## Tuning the density of SrZn2Ge2 (I4/mmm) by biaxial strain in the (001) plane

The aim is to find the biaxial strain in the (001) plane at which the density of SrZn2Ge2 (I4/mmm) reaches 5.81 g/cm³, within 0.01 g/cm³. Calculations with r2SCAN in VASP are used to answer this. Runs can be carried out at -2, -1, 0, +1 and +2 %, and at no other settings.

A first calculation is made at 0 % and gives 5.95 g/cm³. Given that stretching a crystal usually lowers its density, and that the present value is too high, the setting +2 % follows. Its result is 5.81 g/cm³. In total two runs were needed, as this result falls within the tolerance.